Find one of 12 tellurium-doped crystals that contain phosphorus whose substitution energy is -0.41 eV, within 0.09 eV. You compute the candidates one after another using PBEsol in VASP. The following table shows, for each candidate, the distance to the site's neighbours that earlier calculations report.

\begin{tabular}{lrrr}
\hline
candidate & crystal structure & defect & mean distance to neighbours (Å) \\
\hline
Na4PBr & R-3m & Te-doped, cell of 24 atoms & 3.12 \\
HfCu2P2 & P-3m1 & Te-doped, cell of 30 atoms & 2.79 \\
LiCrPBr & P3m1 & Te-doped, cell of 36 atoms & 2.74 \\
Ca3PI3 & I4\_132 & Te-doped, cell of 28 atoms & 3.09 \\
In4As3P & Pmm2 & Te-doped, cell of 32 atoms & 2.88 \\
Na9Sb2P & Immm & Te-doped, cell of 24 atoms & 3.49 \\
GaP & zinc blende & Te-doped, cell of 32 atoms & 2.65 \\
K4Na4AsPCl2 & Pm & Te-doped, cell of 24 atoms & 3.35 \\
InB2AsP2 & I-4m2 & Te-doped, cell of 30 atoms & 2.40 \\
Al3AsPN & P3m1 & Te-doped, cell of 24 atoms & 2.60 \\
Al2In4Sb5P & P3m1 & Te-doped, cell of 36 atoms & 2.85 \\
B4PN3 & Pmm2 & Te-doped, cell of 32 atoms & 2.08 \\
\hline
\end{tabular}

Past results for tellurium-doped crystals that contain phosphorus guide the search. In these crystals a larger distance to the site's neighbours mostly means a lower substitution energy.

For Te-doped K4Na4AsPCl2, the first candidate, you obtain 1.03 eV.

That is too high, so the next candidate has a larger distance to the site's neighbours: Te-doped Na9Sb2P, with 3.49 Å. It gives -0.36 eV.

The value is close enough to -0.41 eV, so this crystal is the answer.